Films that contain zinc: selection by ionisation energy

Question: which of 9 films that contain zinc has an ionisation energy of 5.6 eV, within 0.1 eV? The ionisation energy is calculated with PBE in GPAW 26.7.0 with local orbitals, one candidate at a time. Structures had been relaxed with PBEsol before these calculations. Table: band gap for each candidate, from earlier calculations.

| candidate | crystal structure | film | band gap (eV) |
|---|---|---|---|
| Na2Zn2S3(010) | P2_1/c | 7.1 Å | 2.437 |
| CaZn2Sb2(0001) | – | 8 Å, Zn at the surface | 0.323 |
| ZnBeS2(11-20) | R3m | 5.4 Å | 2.620 |
| MgZnHgTe3(100) | Imm2 | 8.9 Å | 1.397 |
| ZnO(001) | rock salt | 8.5 Å | 0.817 |
| TiZnO3(0001) | R-3 | 9.2 Å | 3.120 |
| ZnSe(110) | zinc blende | 11.9 Å | 1.828 |
| MgZnO2(100) | Pmn2_1 | 4.9 Å | 2.240 |
| ZnCdSe2(11-20) | P3m1 | 4.1 Å | 2.630 |

Earlier results for films that contain zinc show that those with a larger band gap mostly have a higher ionisation energy. This guides the choice.

Starting with MgZnHgTe3(100), the calculation gives 5.2 eV. Since the value is too low, the next candidate has a larger band gap: MgZnO2(100), with 2.240 eV. Result: 5.7 eV. That is the crystal we were looking for, found after two runs.